# Among crystals of three elements, one with the right shear modulus

One by one, 11 crystals of three elements can be calculated with PET-OMat-S in UPET. The question is which of them has a shear modulus of 79.24 GPa, within 4.00 GPa.

Earlier calculations give the volume per atom of each candidate, as listed below.

```
candidate,structure,volume per atom (Å³)
PdIrSi2,Pmm2,14.1
MnFe2Co,P3m1,10.3
TaVP2,Imm2,14.7
Hf3CN2,Immm,12.0
SrLiP,P-62m,22.5
HfZn2Al,P4/mmm,16.5
Fe2PdPt5,I4/mmm,14.8
Be2Cd5S7,R3m,22.7
Pb4Se3S5,Cm,28.3
SnPb3C2,C222_1,25.3
Ag2Au2Pt,P2/m,17.2
```

Earlier results for crystals of three elements show that those with a larger volume per atom mostly have a lower shear modulus. This guides the choice of the next candidate.

Calculated first, TaVP2 yields a shear modulus of 107.41 GPa.

That is too high, so the next candidate should have a larger volume per atom: Ag2Au2Pt, at 17.2 Å³. It gives 32.34 GPa.

A straight line through the last two results puts the target at a volume per atom of about 15.6 Å³. Of the crystals left, Fe2PdPt5 comes nearest, at 14.8 Å³, and gives 79.30 GPa.

That is close enough to the target to end the search, after three runs, with this crystal.